The task is to find the share of O replaced by S at which the lattice parameter c of HfSnO4 (P-42_1m) reaches 7.341 Å, within 0.060 Å. We answer this with r2SCAN calculations in VASP. The available settings are 0, 25, 62.5, 75 and 100 %. Nothing in between can be computed.

Our starting point is 100 %, with a result of 7.638 Å. The first run, at the outermost setting, gave a value that is too high. With that, the search can only move in one direction. Next comes 75 %, with a result of 7.304 Å. At 75 % the value is 7.304 Å, which is close enough to 7.341 Å. This took two runs.